The question is at which number of layers the band gap of GeSe (Pnma) reaches 0.97 eV, within 0.01 eV. We answer it with PBEsol calculations in GPAW 26.7.0. All structures come from a preceding relaxation carried out with rev-vdW-DF2. The runs can only be carried out at the following settings: 1, 2, 3 and 4 layers.

We begin with 3 layers, which yields 0.87 eV. This is too low, and one point alone does not tell us which way to move. The second run, at 4 layers, gives 0.82 eV.

Wrong direction. A run on the other side, at 2 layers, gives 0.97 eV. Since this value is within the tolerance, we stop here, after three runs.